**Ni5Ru3Si2Ge2 (P3m1): which biaxial strain in the (0001) plane gave the density we were after**

The question was at which biaxial strain in the (0001) plane the density of Ni5Ru3Si2Ge2 (P3m1) would reach 9.36 g/cm³, within 0.01 g/cm³, and we answered it with PBEsol calculations in VASP. Only the settings -0.8, 0, +0.8 and +1.6 % are admissible for the calculations.

Our first try was at +0.8 %, which came out at 9.20 g/cm³. Since stretching a crystal usually lowers its density, and our value was too low, we went to -0.8 % next. It came out at 9.36 g/cm³. So we had hit the target within the tolerance and stopped.